Searching crystals that contain arsenic for a target longitudinal speed of sound

11 crystals that contain arsenic are candidates. Target longitudinal speed of sound: 3.340 km/s, within 0.100 km/s. Each is calculated in turn with LDA in SIESTA.

Mean nearest-neighbour distance for each candidate, from earlier calculations:

| candidate | structure | mean nearest-neighbour distance (Å) |
|---|---|---|
| GaInAsN | P3m1 | 2.12 |
| Al2AsP | P-4m2 | 2.39 |
| CsZn4AsP2 | P4/mmm | 2.56 |
| ScAlAs2 | P4/mmm | 2.64 |
| In2BiAs | P-4m2 | 2.72 |
| Al2BiAs | P-4m2 | 2.55 |
| B2AsP | P-4m2 | 1.99 |
| In2AsP | P-4m2 | 2.57 |
| Ga2AsP | P-4m2 | 2.38 |
| Zn2GeSnAs4 | I-4 | 2.46 |
| Zn2AsBr | P3m1 | 2.42 |

In earlier results for crystals that contain arsenic, the longitudinal speed of sound is mostly lower when the mean nearest-neighbour distance is larger. This is used to pick candidates.

Run 1 is CsZn4AsP2, with longitudinal speed of sound at 4.148 km/s.

The result is too high, so ScAlAs2 follows, its mean nearest-neighbour distance larger at 2.64 Å. Result 5.648 km/s.

Against the rule of thumb, ScAlAs2 lies further from the target. Mean nearest-neighbour distance is not the whole story. Continuing. To bring the result down, In2BiAs was tried, having a larger mean nearest-neighbour distance of 2.72 Å. It gives 3.313 km/s.

This crystal lies within tolerance of the target, and the search is complete.